Number of layers and the ionisation energy of InS (P6_3/mmc): locating a target value

Exercise: at which number of layers does the ionisation energy of InS (P6_3/mmc) reach 5.885 eV, within 0.030 eV? We answer this with calculations using vdW-DF-C09 in SIESTA. The allowed settings are 1, 2, 3 and 4 layers. We cannot run a calculation at any other setting.

The first run is at 1 layer. It gives 6.413 eV. Since the first run sits at the end of the range and gives a value that is too high, only one direction is open. We try 2 layers. This gives 6.077 eV. The direction was right. The step was too small. A run at 3 layers gives 5.935 eV. Right direction, not far enough. Next is 4 layers, which gives 5.867 eV. That is within the tolerance, and no further run is needed.